# The pressure that gives NbAu2 (P6/mmm) a chosen volume per atom

Calculations with r2SCAN, run in the unnamed code, were used to find the pressure that brings the volume per atom of NbAu2 (P6/mmm) to 16.32 Å³, allowing a deviation of 0.05 Å³. For this question the available runs cover 0, 4, 8 and 12 GPa only.

A first calculation at 0 GPa returns 17.21 Å³. So far the result is too high. It is known that pressure lowers the volume per atom, so 8 GPa is the natural next step, and it gives 16.58 Å³. A straight line through the last two runs reaches the target at about 11.3 GPa. The nearest available setting is 12 GPa, which gives 16.31 Å³. The value is close enough to the target of 16.32 Å³, which ends the search after three runs.